# Density of Cr2FeCoO6 (R3) as a function of biaxial strain in the (11-20) plane

This section determines the biaxial strain in the (11-20) plane at which the density of Cr2FeCoO6 (R3) reaches 5.597 g/cm³, within 0.005 g/cm³. The question is answered by calculations with PBEsol in the unnamed code. Results can be obtained at -1, -0.5, 0, +0.5 and +1 %, and at no other settings.

A first calculation is carried out at -0.5 % and returns 5.637 g/cm³. It is known that stretching a crystal usually lowers its density. As the value at this stage is too high, the search proceeds to +0.5 %, which gives 5.580 g/cm³.

Drawing a straight line through the two most recent runs gives an estimate of about +0.20 %. Of the available settings, 0 % lies nearest, and the run there gives 5.607 g/cm³. The target of 5.597 g/cm³ is bracketed by the results for 0 % and +0.5 %, which are neighbours among the available settings, and neither is within the tolerance. The setting 0 % comes nearest, with 5.607 g/cm³, and a straight-line interpolation suggests that the target corresponds to about +0.19 %.

The runs described above are listed in the following table in the order in which they were carried out.

```
strain (%)  density (g/cm³)
-0.5                  5.637
0.5                   5.580
0                     5.607
```